Among 9 single layers, the task is to find one with an effective hole mass of 3.720 mₑ, within 0.070 mₑ. Candidates were run with PW91 in SIESTA, one by one. Previous calculations already provide the minimum direct gap for all candidates. They are collected in the table.

| candidate | minimum direct gap (eV) |
|---|---|
| BiTeI | 1.9 |
| SnSe2 | 1.1 |
| PbI2 | 2.9 |
| HfSe2 | 1.5 |
| PbCl2 | 3.6 |
| CdF2 | 3.9 |
| ScTeI | 1.8 |
| YTeI | 2.5 |
| ZrSe2 | 1.1 |

For single layers, previous calculations suggest a simple rule: where the minimum direct gap is larger, the effective hole mass is mostly larger. The next candidate is picked accordingly. The first candidate is BiTeI, whose effective hole mass comes out at 0.837 mₑ. The result lies below the target. We therefore moved to a larger minimum direct gap and tried CdF2 (3.9 eV), which gives 3.735 mₑ. That matches the target of 3.720 mₑ, and the search ends with this crystal.